This section seeks, among 12 crystals that contain aluminium, one whose bulk modulus is 140 GPa within 5 GPa. Each candidate is calculated in turn with PBEsol in Quantum ESPRESSO. For each candidate, the formation energy is already known from earlier calculations and is given in the following table.

| candidate | formation energy (eV/atom) |
|---|---|
| Al2Pd (P-62m) | −0.60 |
| AlBN2 (P3m1) | −1.06 |
| Sc4AlRu3 (Im-3m) | −0.50 |
| Sc2AlN3 (I-4m2) | −1.57 |
| Y3Al4Ni (Im-3m) | −0.19 |
| TiAl3 (I4/mmm) | −0.42 |
| TiAlCu2 (Heusler) | −0.33 |
| Al2InN3 (P3m1) | −0.90 |
| LaAlPbO4 (I4mm) | −2.66 |
| TaAl2B6 (R-3m) | −0.25 |
| Ba2NbAlO6 (Fm-3m) | −3.06 |
| Al2AsP (R-3m) | −0.30 |

For crystals that contain aluminium, earlier results indicate that a higher formation energy usually comes with a lower bulk modulus. The search uses this as a guide.

With Sc2AlN3 as the first candidate, the result is 162 GPa.

Next comes AlBN2, chosen for its higher formation energy of −1.06 eV/atom because the last result was too high, and it yields 252 GPa.

Contrary to expectation, the value for AlBN2 moves away from the target. Clearly formation energy is not the only factor, and the search continues. Since the value is too high, a crystal with a higher formation energy is chosen next. This is Y3Al4Ni, with −0.19 eV/atom, and it gives 72 GPa.

Drawing a straight line through the last two results places the target near a formation energy of −0.52 eV/atom. The closest remaining candidate is Sc4AlRu3, with −0.50 eV/atom, which yields 138 GPa.

The tolerance is satisfied, which identifies this crystal as the one the search was looking for.